Suppose we want a crystal with a minimum direct gap of 2.687 eV, give or take 0.100 eV, among 12 crystals that contain boron. We calculate the minimum direct gap of the candidates one by one with PBE+D3(BJ), using CP2K. The structures themselves come from an earlier relaxation with PBE, not from the method used for the properties.

Here are the candidates with their mean atomic mass, which is known in advance.

\begin{tabular}{lrr}
\hline
candidate & structure & mean atomic mass (u) \\
\hline
AlIn3B2P6 & Cm & 48.24 \\
AlGa3B2P6 & Cm & 36.97 \\
BAs & zinc blende & 42.87 \\
Na7AgB4O10 & P1 & 21.46 \\
AlB2N3 & Imm2 & 15.10 \\
Al2B3P5 & R3m & 24.13 \\
KNa7B4O10 & P1 & 18.33 \\
Na7LiB4O10 & P1 & 16.87 \\
Al5BP6 & Cm & 27.63 \\
Ba2MgB6O12 & R-3 & 26.47 \\
B4Sb2AsP & P-42m & 49.08 \\
B4SbP3 & P-43m & 32.24 \\
\hline
\end{tabular}

For crystals that contain boron, earlier results show that the mean atomic mass and the minimum direct gap mostly move in opposite directions, so that a higher mean atomic mass goes with a smaller minimum direct gap. We used this trend to pick the next candidate.

Our first choice is AlGa3B2P6, with a calculated minimum direct gap of 1.471 eV. That lies below the target, so we move to Al5BP6, which has a lower mean atomic mass of 27.63 u. The calculation gives 1.218 eV. With Al5BP6, the value went the wrong way, contrary to what the rule of thumb suggests. Evidently the mean atomic mass alone does not decide the outcome. We carry on. We need to bring the value up, so the next crystal should have a lower mean atomic mass. We pick Na7LiB4O10 (16.87 u) and get 3.724 eV. Drawing a straight line through the last two results, we expect the target near a mean atomic mass of 21.32 u. The closest remaining candidate is Na7AgB4O10 (21.46 u), which yields 2.725 eV. This crystal is therefore the one we set out to find, with 2.687 eV as the target, and no further candidates needed checking.